The task is to pick, from 12 crystals that contain arsenic, a crystal whose minimum direct gap is 1.9 eV, give or take 0.1 eV. Each candidate is calculated in turn with LDA, using GPAW. These calculations did not relax the structures themselves. The structures had already been relaxed with r2SCAN.

The table below lists the mean atomic mass of each candidate, which is already known:

| candidate | mean atomic mass (u) |
|---|---|
| B6AsP5 (Cm) | 24.55 |
| CsCdAs3O6 (R3) | 51.46 |
| KGeAsO (R3m) | 50.66 |
| RbAsF6 (R-3) | 34.30 |
| Tl2SnAs2S6 (P-3) | 79.06 |
| Al8SbAs7 (Pm) | 53.88 |
| BAs (zinc blende) | 42.87 |
| Al7As6P (R3) | 47.81 |
| Al3InAs4 (Pm) | 61.93 |
| Al8AsP7 (Cm) | 31.72 |
| Ga6AsP5 (C222) | 54.01 |
| InBAsP (Pmn2_1) | 57.88 |

When we choose among the candidates, a pattern from earlier results helps. In crystals that contain arsenic, those with a higher mean atomic mass mostly have a smaller minimum direct gap.

First we take KGeAsO, for which the minimum direct gap is 0.6 eV.

Too low, so next comes RbAsF6 with a lower mean atomic mass of 34.30 u, giving 5.3 eV.

The last two results define a straight line, and that line meets the target at a mean atomic mass of about 46.13 u. Of the remaining candidates, Al7As6P, with 47.81 u, is the best match. It gives 1.9 eV.

Because this result is within the tolerance, this crystal is the one we were looking for.